### The biaxial strain in the (001) plane at which NbWCN (Pmma) attains a chosen density

The aim here is to find the biaxial strain in the (001) plane at which NbWCN (Pmma) has a density of 12.72 g/cm³ to within 0.04 g/cm³. We address this with PBE in CP2K 2026.2. Runs are available at -4.5, -3, -1.5 and 0 % and at no other settings.

Beginning at 0 %, we find 11.94 g/cm³. The value so far is too low. Since stretching a crystal usually lowers its density, the next run moved to -1.5 %, which gave 12.20 g/cm³. The linear estimate based on the last two runs is about -4.5 %. Running at -4.5 %, the nearest setting on offer, gives 12.71 g/cm³. This is close enough to 12.72 g/cm³ to satisfy the tolerance, and the search stops at this point.